Worked example: tuning the uniaxial stress of Fe3Co3Ni4 (P4mm) through the strain along [001] under uniaxial stress

Using SevenNet and SevenNet-0, we search for the strain along [001] under uniaxial stress at which Fe3Co3Ni4 (P4mm) reaches a uniaxial stress of −1.1 GPa within 0.2 GPa. Calculations are available only at the following settings: -2, -1, +1 and +2 %.

At +2 %, the first result is 2.8 GPa. So far the result is too high. We know that more stretching needs more tensile stress. Following that, the next run uses +1 % and yields 1.3 GPa. A straight line through the last two runs reaches the target at about −0.6 %. The nearest available setting is −1 %, which gives −1.1 GPa. Here the result meets the target within the tolerance, and the search is complete after three runs.